Matching the minimum direct gap of In2TeS (Fmmm) to a target through the strain along [001] under uniaxial stress

We searched for the strain along [001] under uniaxial stress that brings the minimum direct gap of In2TeS (Fmmm) to 1.00 eV within 0.01 eV, using PBE0 in the unnamed plane-wave code. Structures were relaxed beforehand with r2SCAN. The possible settings are -1.6, -0.8, 0, +0.8 and +1.6 %, and no others.

At 0 %, the starting value is 0.90 eV. Since the value is too low and one run leaves the direction open, we test +0.8 % and get 0.95 eV.

From a straight line through the last two runs, the estimate is +1.60 %. The run at +1.6 %, nearest to it, gives 0.99 eV. That is within tolerance, so no further run is needed. The search took three runs.